**Choosing the thickness of a film with (100) faces that gives ZrVNi4 (C2/m) a target density of states near the Fermi level**

We want the thickness of a film with (100) faces that brings the density of states near the Fermi level of ZrVNi4 (C2/m) to 0.78 states/eV per atom, with a tolerance of 0.02 states/eV per atom. To find it, we run calculations with PBEsol in VASP 6.6.1 at several settings. Only the settings 3.9, 7.8, 11.7 and 15.5 Å are open to us, so we work with these.

At 15.5 Å, the first calculation gives 0.74 states/eV per atom.

We began at one end of the range and got a value below the target. The search can only continue in one direction now. Trying 7.8 Å gives 0.96 states/eV per atom.

With the target between the values at 7.8 Å and 15.5 Å, we choose 11.7 Å next. This gives 0.79 states/eV per atom.

We are within the tolerance now, and the search stops.